**Screening crystals of four elements for a target maximum zone-centre phonon frequency without LO shift**

Which of 12 crystals of four elements has a maximum zone-centre phonon frequency without LO shift of 575.4 cm⁻¹, within 20.0 cm⁻¹? We calculate the maximum zone-centre phonon frequency without LO shift for one candidate at a time with PET-OMAD-S in UPET.

From earlier calculations, the volume per atom of every candidate is already known:

| candidate | structure | volume per atom (Å³) |
|---|---|---|
| Ga2In3As3P2 | R3m | 24.9 |
| Ta2Nb2Bi3As | C2 | 21.1 |
| Li2PbPN | P4/mmm | 15.2 |
| CsAg2SbTe4 | I-42m | 35.6 |
| YAlGa2N4 | I-4m2 | 10.7 |
| Sr2CuCBr | P4/mmm | 22.2 |
| Hf2NbCN2 | Imm2 | 11.3 |
| InBSbAs | R3m | 22.8 |
| Zr2TiTaSi4 | Pmmm | 16.2 |
| MgCdAsCl | P-6m2 | 25.0 |
| BaSrTi2O6 | P4mm | 12.2 |
| SnPb4Te2Se3 | Cm | 29.9 |

Earlier results for crystals of four elements show that those with a larger volume per atom mostly have a lower maximum zone-centre phonon frequency without LO shift. This guides the choice of the next candidate.

1. We start with Zr2TiTaSi4, which gives 369.3 cm⁻¹.
2. To bring the result up toward the target, we choose a smaller volume per atom: YAlGa2N4 with 10.7 Å³, giving 702.8 cm⁻¹.
3. We next calculate BaSrTi2O6, whose volume per atom of 12.2 Å³ lies nearest to the estimate of about 12.8 Å³ from a straight line through the last two results. It gives 743.4 cm⁻¹.
4. The result for BaSrTi2O6 increases the distance to the target, against expectation from its volume per atom. The search proceeds with other candidates. Since the value is too high, the next choice is Li2PbPN, with a larger volume per atom of 15.2 Å³. The calculation returns 574.1 cm⁻¹.

With this result, the crystal matches the target, and the search finishes.